The bulk modulus of ZnCdO2 (P3m1) as a function of the share of Cd replaced by Mg

At which share of Cd replaced by Mg does the bulk modulus of ZnCdO2 (P3m1) reach 123.42 GPa, within 0.90 GPa? We answer this with SevenNet-0 calculations in SevenNet. The choice is restricted to the settings 0, 33.3, 66.7 and 100 %, since runs are possible at these values only.

We start at 33.3 %, which gives 114.26 GPa. The result lies below the target. To learn which way to go, we add a run at 0 %, which gives 106.58 GPa. From a linear estimate based on the last two runs, the target lies at about 73 %. Running at 66.7 %, the nearest available setting, yields 119.12 GPa. A straight line through the last two runs reaches the target at about 90 %. The nearest available setting is 100 %, which gives 123.74 GPa. With the result inside the tolerance around the target of 123.42 GPa, the search is complete.